The mean nearest-neighbour distance of crystals of three elements and the selection of a candidate

Among 15 crystals of three elements, the aim is to find one with a mean nearest-neighbour distance of 2.81 Å, within 0.04 Å, calculating one candidate at a time with rSCAN in VASP.

The mean atomic mass is already known for every candidate and is listed below.

```
candidate                  mean atomic mass (u)
AlIn2Sb3 (I-4m2)                          103.7
Pb2SeS (R-3m)                             131.4
V2Si2O7 (Fd-3m)                            24.5
TiNiSb (half-Heusler)                      76.1
VWSb2 (P-6m2)                             119.6
Al10WMo (P321)                             45.8
SiGeO4 (C2)                                27.5
NbPbO3 (cubic perovskite)                  69.6
B2SbAs (P3m1)                              54.6
ScGaN2 (P4/mmm)                            35.7
Cd3SeS2 (P3m1)                             80.1
ZnGeN2 (P3m1)                              41.5
Li2GaPd (F-43m)                            47.5
Sc3HfN4 (Pm-3m)                            46.2
Ga3InAs4 (Cm)                              78.0
```

Within crystals of three elements, earlier results show that the mean nearest-neighbour distance is mostly larger where the mean atomic mass is higher. This tendency guides the selection.

For NbPbO3, the first candidate, the mean nearest-neighbour distance comes out as 2.20 Å.

Too low a result points to a higher mean atomic mass, and VWSb2, at 119.6 u, is calculated next, yielding 2.72 Å.

From a straight line through the last two points, a mean atomic mass of about 128.3 u should meet the target. The nearest candidate left is Pb2SeS, at 131.4 u, giving 3.01 Å.

Taken together, the three runs narrow the expected mean atomic mass of the wanted crystal to the range between 119.6 u and 131.4 u, with 2.81 Å as the aim. None of the candidates not yet tried lies in that range, so the search stops here. The closest value obtained was 2.72 Å, for VWSb2.